# Among crystals of space group R-3m, one with the right Debye temperature

To find which of 16 crystals of space group R-3m reaches a Debye temperature of 180 K, to within 10 K, the candidates go through PBEsol calculations in VASP one at a time. The following table lists the known mean atomic mass of each candidate.

| candidate | mean atomic mass (u) |
|---|---|
| Mg3ZnSe4 | 56.77 |
| RbLaSe2 | 95.58 |
| RbLaS2 | 72.12 |
| HfSi5N8 | 30.78 |
| Ba2PCl | 85.27 |
| NaScSe2 | 56.47 |
| Cu3AuO2 | 69.93 |
| Nb2AlN | 56.70 |
| KN3 | 20.28 |
| LaTlSe2 | 125.31 |
| LaZrN2 | 64.54 |
| RbScS2 | 48.64 |
| Ca2PBr | 47.76 |
| Ba2PI | 108.13 |
| PbCN2 | 61.81 |
| RbYS2 | 59.62 |

Within crystals of space group R-3m, earlier results link a higher mean atomic mass to a lower Debye temperature in most cases. That link steers the choice.

The search starts with NaScSe2, whose Debye temperature turns out to be 312 K. That is too high, so the next candidate should have a higher mean atomic mass: RbLaS2, at 72.12 u. It gives 256 K. The last two results, taken along a straight line, suggest a mean atomic mass of about 93.36 u. Among the remaining candidates, RbLaSe2 with 95.58 u lies closest. Its result is 210 K. If the last two results are joined by a straight line, the target falls at a mean atomic mass of roughly 110.88 u. Of the remaining crystals, Ba2PI (108.13 u) is nearest, and it yields 178 K. The value lies within the tolerance, which makes this crystal the answer to the search.